## Crystals that contain copper: screening for a target product of resistivity and mean free path

Target for this search: a product of resistivity and mean free path of 23.24 ×10⁻¹⁶ Ω m², within 0.40 ×10⁻¹⁶ Ω m², among 15 crystals that contain copper. The candidates are calculated one by one with PBEsol in VASP.

For each candidate, the volume per atom is available from earlier work and is summarised here.

```
candidate              volume per atom (Å³)
CuAuGe2 (P-3m1)                      16.991
CuAu3 (Cmmm)                         15.796
InCu2Au2Sb (I4mm)                    17.741
In3NiCu (P3m1)                       17.968
TlCu2Te2 (I4/mmm)                    23.512
MgCuSn (half-Heusler)                19.437
AlCoCu2 (P3m1)                       11.819
CdCuP (P6_3/mmc)                     16.591
CuAuSnBi (P3m1)                      21.729
Cu2Ag (P4/nmm)                       13.743
TiCuRu2 (R3m)                        13.630
CoCu (P3m1)                          10.854
CoNi2Cu (P3m1)                       10.620
Al3CoNiCu (P3m1)                     11.938
Al3CuAg (P3m1)                       16.004
```

For crystals that contain copper, previous results indicate that the product of resistivity and mean free path is mostly larger when the volume per atom is larger. This is used to order the candidates. For CoCu, the first candidate, the calculation gave 7.91 ×10⁻¹⁶ Ω m². Too low. Following the rule of thumb, TlCu2Te2 was chosen next for its larger volume per atom of 23.512 Å³, and it gave 23.13 ×10⁻¹⁶ Ω m². The result matches the target of 23.24 ×10⁻¹⁶ Ω m², so this is the crystal that was looked for. The search took two runs.